Among 8 crystals that contain bismuth, the one sought has a maximum atomic spin moment of 2.99 μB, allowing 0.06 μB. Its maximum atomic spin moment is obtained candidate by candidate with revPBE in SIESTA. Structural relaxation preceded these calculations and was done with PBEsol. From earlier calculations, the density of states near the Fermi level of every candidate is already known:

```
candidate                  DOS within 0.2 eV of the Fermi level (states/eV per atom)
SrVBi2 (I4/mmm)                                                                0.448
BiFeO3 (cubic perovskite)                                                      0.489
VBiSe4 (Cmmm)                                                                  0.755
BiFeO3 (R3m)                                                                   0.504
In2Co3Pd3Bi2 (Pmm2)                                                            0.746
NiReBi (half-Heusler)                                                          1.060
BiFeO3 (R3c)                                                                   0.577
FeBiS3 (R3m)                                                                   0.681
```

Earlier results for crystals that contain bismuth show that those with a higher density of states near the Fermi level mostly have a smaller maximum atomic spin moment. This guides the choice among the candidates.

FeBiS3 comes first. Its maximum atomic spin moment is 2.51 μB. With the result too low, BiFeO3 (R3c) is chosen for its lower density of states near the Fermi level of 0.577 states/eV per atom. It returns 3.04 μB. This crystal matches the target of 2.99 μB and is the one that was looked for. The search ends after two runs.